The question here is which biaxial strain in the (010) plane gives Ti3VSi2Ge2 (Pm) a density of 5.56 g/cm³, within 0.02 g/cm³. We calculate the density with r2SCAN, using VASP. We can only run the calculations at -2.4, -1.2, 0, +1.2 and +2.4 %.

At 0 %, our first run yields 5.51 g/cm³. The current value is too low, and stretching a crystal usually lowers its density. The next setting is therefore −1.2 %. It returns 5.59 g/cm³. Settings −1.2 % and 0 % sit next to each other, and their results enclose 5.56 g/cm³. Neither one is close enough, so the search ends without a match. The nearest result comes from −1.2 % (5.59 g/cm³). Interpolating linearly between them gives about −0.7 %.